# Selecting from crystals that contain barium by density of states near the Fermi level

We look for a crystal among 11 crystals that contain barium whose density of states near the Fermi level is 0.30 states/eV per atom, to within 0.03 states/eV per atom. Each candidate is calculated in turn with r2SCAN, using the unnamed plane-wave code.

The following table lists the volume per atom of each candidate, taken from earlier calculations.

```
candidate,structure,volume per atom (Å³)
Ba2CuS3,P-6,34.714
BaMgGa,P4/nmm,30.648
Ba2PbBiS6,C2/m,27.953
Ba3C,P6_3/mcm,48.672
BaSrIrO4,I4mm,14.564
BaSi2,R-3m,27.482
BaMgIn3,I-4m2,29.515
Ba2SrRuO6,R-3,15.548
Ba2CuSe3,P-6,39.435
BaNiS3,P6_3/mmc,21.703
BaPdSe3,P6_3/mmc,26.250
```

Earlier results for crystals that contain barium show that those with a larger volume per atom mostly have a higher density of states near the Fermi level. This guides the choice of the next candidate.

We start with BaPdSe3, which gives 0.20 states/eV per atom. That is below the target, so we choose BaMgIn3, whose volume per atom of 29.515 Å³ is larger. It gives 0.31 states/eV per atom. This is the crystal that was looked for, so the search ends here.